This section seeks the share of As replaced by P that brings the linear thermal expansion coefficient at 300 K of ScAs (rock salt) to 9.7 ×10⁻⁶/K within 0.1 ×10⁻⁶/K, using a series of PBEsol calculations in VASP. The set of settings at which calculations were possible is limited to 0, 25, 50, 75 and 100 %.

The starting point is 50 %, for which the calculation returns 10.0 ×10⁻⁶/K. This value is too high. Since a single run does not indicate in which direction to proceed, a second calculation is made at 75 %, which yields 9.7 ×10⁻⁶/K. The result is therefore within the tolerance, and the search concludes.